Selecting films with (010) faces by minimum direct gap

Which of 11 films with (010) faces has a minimum direct gap of 2.126 eV, within 0.070 eV? The minimum direct gap is calculated with PBEsol in VASP, one candidate at a time. The following values of mean nearest-neighbour distance come from earlier calculations on the candidates.

```
candidate,crystal structure,film,mean nearest-neighbour distance (Å)
Ga4Sb2AsP(010),Cm,8.3 Å,2.44
Al5As4P(010),Cm,4.0 Å,2.36
LaYO3(010),P2_1/m,7.5 Å,2.21
Al4AsP3(010),Cm,3.9 Å,2.31
Al2In2As3P(010),Cm,8.2 Å,2.45
AlInBSb3(010),Cm,4.2 Å,2.38
ScAlIn2N4(010),–,"9 Å, Al at the surface",2.16
SnSiO4(010),Pc,10.7 Å,1.69
Hg4TeSeS2(010),Cm,10.8 Å,2.56
MgZn2O3(010),Imm2,9.7 Å,1.92
Al2InAs2P(010),Cm,8.1 Å,2.41
```

Earlier results for films with (010) faces show that those with a larger mean nearest-neighbour distance mostly have a smaller minimum direct gap. This trend guides the choice of candidates, and it applies only to films with (010) faces.

First candidate: LaYO3(010), giving 3.198 eV. The result exceeds the target. Next is Hg4TeSeS2(010), whose mean nearest-neighbour distance is larger at 2.56 Å, and it gives 0.438 eV. The last two results, joined by a straight line, point to a mean nearest-neighbour distance of about 2.35 Å. Of the remaining crystals, Al5As4P(010) (2.36 Å) is nearest, with 2.105 eV. This crystal is the one sought, and the search ends after three runs.